# Matching a prescribed density of states near the Fermi level within a set of crystals that contain tungsten

Using the unnamed code with PBEsol, density of states near the Fermi level is calculated candidate by candidate to find which of 11 crystals that contain tungsten reaches 0.413 states/eV per atom within 0.020 states/eV per atom.

The table below lists the volume per atom of each candidate, known from earlier calculations.

| candidate | structure | volume per atom (Å³) |
|---|---|---|
| TaWC2 | P-6m2 | 10.764 |
| W3Mo | Cu3Au type | 15.866 |
| RhW | WC type | 14.533 |
| V3W5 | Im-3m | 14.592 |
| Al2W3Mo3 | R32 | 15.034 |
| Ta2WN3 | P-62m | 11.058 |
| AgW2 | CdI2 type | 15.906 |
| TaNbW2 | P2/m | 16.457 |
| ZrVWC2 | R3m | 11.983 |
| TaWSiC | P3m1 | 12.960 |
| HfVWC2 | R3m | 11.800 |

The choice of candidates relies on a trend from earlier results for crystals that contain tungsten: a larger volume per atom mostly goes with a higher density of states near the Fermi level.

1. We begin with RhW, obtaining 0.834 states/eV per atom.
2. Since the value is too high, Ta2WN3 is tried next, having a smaller volume per atom of 11.058 Å³. It yields 0.489 states/eV per atom.
3. Next is TaWC2, whose volume per atom of 10.764 Å³ is smaller. Its result is 0.411 states/eV per atom.

The result matches the target of 0.413 states/eV per atom, so this crystal is the one sought.